### Screening of films that contain gallium by electron affinity

This search looked among 12 films that contain gallium for one with an electron affinity of 4.914 eV, within 0.040 eV, calculating one candidate after another with LDA in SIESTA 5.4.2. Relaxation of the structures had been done with PBE, ahead of the calculations listed here. Values of the band gap from earlier calculations are given below for all candidates.

| candidate | crystal structure | film | band gap (eV) |
|---|---|---|---|
| AlGa2As3(11-20) | P3m1 | 6.1 Å | 0.34 |
| Al2Ga3As5(100) | Imm2 | 4.1 Å | 1.77 |
| MgGaInO4(11-20) | R3m | 5.1 Å | 1.38 |
| AlGaIn2N4(11-20) | P3m1 | 6.7 Å | 0.95 |
| GaInBAs3(11-20) | P3m1 | 7.9 Å | 0.72 |
| GaN(110) | zinc blende | 9.7 Å | 1.50 |
| GaSb(110) | zinc blende | 4.4 Å | 0.96 |
| Ga2Ge2O7(001) | C2/c | 4.6 Å | 2.57 |
| AlGaInP3(11-20) | P3m1 | 8.0 Å | 1.34 |
| AlGa2Sb3(100) | Imm2 | 8.8 Å | 0.73 |
| GaIn2N3(100) | Cmc2_1 | 5.2 Å | 0.18 |
| Al2GaInN4(100) | I-4 | 11.5 Å | 0.40 |

The candidates were ordered using earlier results for films that contain gallium: in those, a larger band gap mostly meant a smaller electron affinity. Al2Ga3As5(100) came first and gave an electron affinity of 3.732 eV. Since the value fell short of the target, GaIn2N3(100), with its smaller band gap of 0.18 eV, was taken next, giving 4.911 eV. This one fell within the tolerance and was taken as the result of the search for 4.914 eV.